Our task is to find, among 11 crystals that contain zirconium, a crystal whose maximum zone-centre phonon frequency without LO shift is 396.38 cm⁻¹, within 20.00 cm⁻¹. We use MACE-MPA-0 in MACE 0.3.16 and calculate one candidate after another. Earlier calculations give us the mean nearest-neighbour distance of every candidate, listed here:

```json
[
  {"candidate": "ZrP", "structure": "P6_3/mmc", "mean nearest-neighbour distance (Å)": 2.623},
  {"candidate": "ZrGeO4", "structure": "P2_1/c", "mean nearest-neighbour distance (Å)": 1.949},
  {"candidate": "ZrTaSiC", "structure": "P4/mmm", "mean nearest-neighbour distance (Å)": 2.459},
  {"candidate": "ZrTi2Pb3O9", "structure": "P-3m1", "mean nearest-neighbour distance (Å)": 2.113},
  {"candidate": "ZrGe2O6", "structure": "C222", "mean nearest-neighbour distance (Å)": 1.781},
  {"candidate": "ZrIr2MoSi2", "structure": "Pmc2_1", "mean nearest-neighbour distance (Å)": 2.485},
  {"candidate": "ZrMoS2", "structure": "Pmm2", "mean nearest-neighbour distance (Å)": 2.531},
  {"candidate": "Zr3HfW2N6", "structure": "P-3m1", "mean nearest-neighbour distance (Å)": 2.244},
  {"candidate": "Zr2TiTaSi8", "structure": "P2", "mean nearest-neighbour distance (Å)": 2.582},
  {"candidate": "ZrCu2Ag", "structure": "Heusler", "mean nearest-neighbour distance (Å)": 2.754},
  {"candidate": "Zr2TeSO2", "structure": "P2_1", "mean nearest-neighbour distance (Å)": 2.310}
]
```

Here is a helpful pattern from earlier results: among crystals that contain zirconium, the maximum zone-centre phonon frequency without LO shift mostly falls as the mean nearest-neighbour distance rises. So we let the mean nearest-neighbour distance guide our choice.

We start with ZrTi2Pb3O9. Its maximum zone-centre phonon frequency without LO shift comes out as 798.62 cm⁻¹. The value is above the target. We move to a larger mean nearest-neighbour distance and pick Zr2TiTaSi8, with 2.582 Å, which gives 343.56 cm⁻¹. A linear estimate based on the last two results points to a mean nearest-neighbour distance of about 2.528 Å. We pick ZrMoS2, whose mean nearest-neighbour distance of 2.531 Å is nearest among the remaining crystals, and get 307.21 cm⁻¹. This time the rule of thumb did not work: the result for ZrMoS2 moved away from the target. Other things besides the mean nearest-neighbour distance matter, and the search goes on. To bring the value up, we go to a crystal with a smaller mean nearest-neighbour distance: ZrTaSiC, at 2.459 Å. This gives 406.69 cm⁻¹. This crystal matches the target of 396.38 cm⁻¹, so we are done after four runs.